Finding the share of Sc replaced by Mn at which ScS (rock salt) reaches a target density

The question is at which share of Sc replaced by Mn the density of ScS (rock salt) reaches 3.8 g/cm³, within 0.1 g/cm³. This can be answered with calculations using PBEsol in GPAW. Runs can be set up at 0, 33.3, 66.7 and 100 %, but not at any setting other than these.

At 100 % the result is 4.8 g/cm³. The first run used a setting at one end of the range, and its value came out too high. That leaves only the settings on one side, so the next run uses 66.7 %. It gives 4.2 g/cm³. From a straight line through the two most recent results, the target should be at about 44 %. The run at 33.3 %, as close as possible to that, gives 4.0 g/cm³. The result moved toward the target but did not reach it. A run further along, at 0 %, gives 3.8 g/cm³. This result is close enough to 3.8 g/cm³, and the search ends after four runs.